Setting the minimum direct gap of BP (zinc blende) through the strain along [110] under uniaxial stress

To find the strain along [110] under uniaxial stress for which the minimum direct gap of BP (zinc blende) is 3.117 eV (within 0.009 eV), I ran a series of GFN1-xTB calculations in tblite. Only -1.5, -1, -0.5 and 0 % can be used as settings.

The first run, at 0 %, gives 3.184 eV. First run: an extreme setting, and the value is too high. There is nothing further out in that direction, so the search moves the other way. -1 % gives 3.061 eV. A straight line through the last two runs reaches the target at about -0.54 %. The nearest available setting is -0.5 %, which gives 3.123 eV. The value is within the tolerance, so the search was complete after three runs.